I looked for the thickness of a film with (001) faces at which SiO2 (P4_12_12) has a mean nearest-neighbour distance of 1.5716 Å, allowing 0.0010 Å either way, and used PBEsol in VASP 6.6.1 for every run. Runs can be done at 5.3, 7, 8.8 and 10.6 Å and at no other setting.

At 10.6 Å, the first run gave 1.5963 Å.

My first run used a setting at one end of the available range, and its value was already too high. That left only the settings on one side, so I ran 8.8 Å next, which gave 1.5921 Å.

Since the last step helped but fell short, I moved on to 7 Å, which gave 1.5850 Å.

The direction was right, but the step was too short, so the next run was at 5.3 Å. It gave 1.5722 Å.

Since this lies within the tolerance, no further runs were needed. The search took four runs in total.